Which of 16 crystals that contain silver has an elastic constant C13 of 48.1 GPa, within 1.0 GPa? Calculations in UPET with PET-MAD-S 1.6+D3(BJ) answer this, one candidate after another. For each candidate, earlier calculations provide the volume per atom. The table collects these values.

\begin{tabular}{lrr}
\hline
candidate & structure & volume per atom (Å³) \\
\hline
Ag4I3Cl & P3m1 & 30.075 \\
GaInAg2Te4 & I-4 & 31.767 \\
AgInTe2 & I-42d & 33.408 \\
GaInAg2S4 & I-4 & 22.633 \\
GaAgTeS & R3m & 25.934 \\
CdAg2SnTe4 & I-42m & 33.382 \\
AlCd2AgSe4 & I-42m & 26.167 \\
AlAgHg2Te4 & I-42m & 32.468 \\
CuAgBrCl & P3m1 & 23.788 \\
GaCd2AgS4 & I-42m & 23.022 \\
GaAgSe2 & I-42d & 24.405 \\
AlCd2AgTe4 & I-42m & 32.255 \\
AgBiPCl & R3m & 23.122 \\
YAgSe2 & P3m1 & 25.916 \\
YAgS2 & P3m1 & 22.977 \\
LuAgPF & R3m & 16.215 \\
\hline
\end{tabular}

For crystals that contain silver, earlier results link volume per atom and elastic constant C13. When the volume per atom is larger, the elastic constant C13 is mostly lower. This guides the search. First, GaInAg2S4 is calculated. Its elastic constant C13 is 55.2 GPa. This result is too high. A crystal with a larger volume per atom is tried next. That is YAgSe2, with a volume per atom of 25.916 Å³. It gives 42.0 GPa. The last two results define a straight line. That line reaches the target at a volume per atom of about 24.399 Å³. Of the candidates left, GaAgSe2 is nearest (24.405 Å³). It yields 48.1 GPa. This is within the tolerance of the target. This crystal is the one we were looking for.